Suppose we need MgZn2O3 (Imm2) with an in-plane stress of -1.748 GPa, within 0.200 GPa. Which biaxial strain in the (001) plane achieves this? Calculations with PBEsol in VASP will tell. Calculations are available only at the following settings: -1.6, -0.8, +0.8 and +1.6 %.

To start, we try +0.8 %, which gives 0.750 GPa. Physics tells us that more stretching needs more tensile stress. With the current value too high, the search moves to -0.8 %, which gives -0.812 GPa.

Drawing a straight line through the last two points gives an estimate of about -1.76 %. We run the nearest setting, -1.6 %, and get -1.691 GPa. With this result inside the tolerance, the search ends after three runs.